For LaN (rock salt), we vary the share of N replaced by As and calculate the volume per atom with RPBE in SIESTA until it meets 19.20 Å³, within 0.60 Å³. The available runs cover 0, 25, 50, 75 and 100 % and no other settings.

The search begins at 100 %, with a result of 30.72 Å³. Because the first run already sits at an extreme setting and its value is too high, the search can only move in one direction. The next run takes 50 % and yields 25.45 Å³. Since the last step did not go far enough, the next run lies beyond it, at 25 %, and gives 22.42 Å³. The result moves toward the target but falls short, so we continue to 0 % and obtain 19.24 Å³. That is within the tolerance, which ends the search after four runs.